# Screening crystals that contain zinc by band gap

Among 10 crystals that contain zinc, one with a band gap of 2.941 eV, within 0.070 eV, was sought. Candidates were calculated one after another with PBE in FLEUR MaX-R8.1. The crystal structures had been relaxed with PBEsol before these calculations. Known values of the mean atomic mass for the candidates were as follows.

| candidate | structure | mean atomic mass (u) |
|---|---|---|
| MgZnIn4O8 | F-43m | 48.35 |
| SrZn2P2 | P-3m1 | 56.07 |
| MgTaZnRe | F-43m | 114.21 |
| ZnS | rock salt | 48.72 |
| NbZn3 | Cu3Au type | 72.26 |
| Ba2ZnTeO6 | Fm-3m | 56.36 |
| TaMn3Zn4 | Cmmm | 75.91 |
| Ca2ZnN2 | I4/mmm | 34.71 |
| ZnSiO3 | C2/m | 28.29 |
| ZnInCdNi | P4mm | 87.83 |

Earlier results for crystals that contain zinc showed that those with a higher mean atomic mass mostly had a smaller band gap. This trend guided the choice of candidates. The search began with ZnS, which gave 0.000 eV. Too low. A lower mean atomic mass was sought, and ZnSiO3, at 28.29 u, gave 2.944 eV. This was the crystal sought, and the search for 2.941 eV ended after two runs.